## Finding the biaxial strain in the (001) plane that gives GaAlP2 (P-4m2) a target mean nearest-neighbour distance

This workflow searches for the biaxial strain in the (001) plane that brings the mean nearest-neighbour distance of GaAlP2 (P-4m2) to 2.3907 Å (tolerance 0.0010 Å). Each run is a SevenNet-0 calculation in SevenNet 0.13.0. Only the settings -2, -1, 0, +1 and +2 % are available for runs in this workflow.

The first run, at +1 %, gives 2.3882 Å. Because stretching a crystal usually moves its atoms apart and the current value is too low, the workflow selects +2 % as the next setting. It returns 2.3948 Å. No setting meets the tolerance. The target of 2.3907 Å lies between the results for the neighbouring settings +1 % and +2 %, but neither is close enough. The nearer is +1 %, at 2.3882 Å. A straight line between the two results reaches the target at about +1.4 %.